**Setting the density of HgTe (wurtzite) by biaxial strain in the (11-20) plane**

At which biaxial strain in the (11-20) plane does the density of HgTe (wurtzite) reach 7.44 g/cm³, within 0.01 g/cm³? SevenNet-l3i5 calculations in SevenNet answer this. Calculations are available only at -1.2, 0, +1.2 and +2.4 %.

A first calculation at 0 % returns 7.36 g/cm³.

The value so far is too low. Since stretching a crystal usually lowers its density, the next run uses −1.2 %, which gives 7.44 g/cm³. That result meets the target of 7.44 g/cm³ within the tolerance. The search stops after two runs.